Using VASP with revTPSS, candidates among 10 crystals that contain selenium are calculated one by one until one has a minimum direct gap of 0.584 eV, within 0.060 eV.

The mean atomic mass, already known, is listed for each candidate:

| candidate | structure | mean atomic mass (u) |
|---|---|---|
| HgPb4Te4Se | R3m | 161.9 |
| CdSe | zinc blende | 95.7 |
| MgHgTeSe | Pmm2 | 107.9 |
| Mg4TeSe3 | R3m | 57.7 |
| Y2CdSe4 | P3m1 | 86.6 |
| Rb2CdSe2O6 | R-3m | 48.8 |
| HgPbTeSe | P3m1 | 153.6 |
| Pb4Se3S | P4/mmm | 137.2 |
| Cd2SeS | P-4m2 | 84.0 |
| Be4Te3Se | P-43m | 62.2 |

For crystals that contain selenium, earlier results link a higher mean atomic mass with a smaller minimum direct gap in most cases. Candidates are picked with this in mind.

Beginning with Y2CdSe4 gives 0.768 eV. To bring the value down, CdSe is chosen (mean atomic mass 95.7 u, higher). Result: 0.728 eV. On a linear estimate, the required mean atomic mass is about 128.5 u. The nearest remaining crystal, Pb4Se3S with 137.2 u, gives 0.302 eV. Drawing a straight line through the two latest points gives a mean atomic mass of roughly 109.7 u. MgHgTeSe, with 107.9 u, is nearest and yields 0.595 eV. It meets the target of 0.584 eV. This is the crystal sought.